### Finding the strain along [0001] under uniaxial stress at which Si3Ge7 (R3m) reached a chosen density

Our goal was a density of 4.22 g/cm³, within 0.01 g/cm³, for Si3Ge7 (R3m). The question was which strain along [0001] under uniaxial stress gave this, and we found out by calculation with PBE in GPAW 26.7.0. We could only run calculations at 0, +1.5, +3 and +4.5 %, so we limited the search to these settings.

We began with a run at +1.5 %, which gave 4.27 g/cm³. At this point the value was too high. We knew that stretching a crystal usually lowers its density, so we chose +4.5 % as the next setting, on the side that this pointed to. It gave 4.17 g/cm³. Using a linear estimate from the last two runs, we expected the target at about +3.0 %. The run at +3 %, the nearest available setting, gave 4.22 g/cm³. Since this was close enough to the target of 4.22 g/cm³, no further runs were needed.